This section searches 9 crystals of two elements for an elastic constant C33 of 281.6 GPa, with a tolerance of 10.0 GPa. We compute the elastic constant C33 of one candidate after another with PET-OMat-S in UPET. Previous calculations provide the mean nearest-neighbour distance of all candidates, and the following table summarizes them.

| candidate | structure | mean nearest-neighbour distance (Å) |
|---|---|---|
| ZrO2 | P4_2/mnm | 2.12 |
| Co2Mo | P6_3/mmc | 2.45 |
| Ni3Ge2 | P-6m2 | 2.37 |
| Si5Ge7 | P3m1 | 2.42 |
| Ni2Pd | I4/mmm | 2.51 |
| Y3Ag4 | R-3 | 2.95 |
| TiW4 | R-3m | 2.73 |
| La2Pb | P6_3/mmc | 3.37 |
| MnRu3 | P4/mmm | 2.62 |

The choice of the next candidate follows a trend seen in earlier results for crystals of two elements: a larger mean nearest-neighbour distance mostly comes with a lower elastic constant C33. A first calculation, for Si5Ge7, returns 153.1 GPa. The value lies below the target. We therefore choose ZrO2, with a smaller mean nearest-neighbour distance of 2.12 Å, and obtain 428.9 GPa. Drawing a straight line through the two latest results, we expect the target at a mean nearest-neighbour distance of roughly 2.28 Å. Ni3Ge2, with 2.37 Å, lies nearest among the rest. It yields 275.0 GPa. The crystal therefore satisfies the condition, and the search stops here.